I looked for the share of Zr replaced by Hf at which ZrO2 (Pca2_1) has a formation energy of -3.526 eV/atom, allowing 0.001 eV/atom either way, and used PBEsol in the unnamed code for every run. The available settings are 0, 25, 50 and 75 %. No runs are possible between or beyond these values.

I started at 25 %, which gave -3.516 eV/atom.

The value is too high, and one run alone does not show the direction. A second run at 50 % gave -3.526 eV/atom. Since this lies within the tolerance, no further runs were needed. The search took two runs in total.